Finding a target effective hole mass among crystals of space group P3m1

Calculations with GLLB-SC in GPAW 26.7.0 are used to identify which of 8 crystals of space group P3m1 reaches an effective hole mass of 0.598 mₑ, within 0.009 mₑ, by taking the candidates one at a time. It should be kept in mind that the geometries come from a prior relaxation with HSE06. The table below lists, for each candidate, the band gap obtained in earlier calculations.

| candidate | band gap (eV) |
|---|---|
| ZnHgPbSe3 | 1.297 |
| ZnBePbSe3 | 1.209 |
| AgGaS2 | 1.817 |
| GaInP2 | 1.157 |
| MgCdS2 | 3.629 |
| ZnSnPbSe3 | 1.465 |
| ZnCdPbSe3 | 2.042 |
| MgZnPbSe3 | 2.413 |

Earlier results for crystals of space group P3m1 show that those with a larger band gap mostly have a larger effective hole mass as well. This trend guides the choice of which candidate to try next.

We start with MgZnPbSe3, for which the calculation gives 0.730 mₑ. That result is too high, so a crystal with a smaller band gap comes next: ZnSnPbSe3, whose band gap is 1.465 eV. It gives 0.604 mₑ. This is within the tolerance around the target of 0.598 mₑ, so the crystal sought has been found.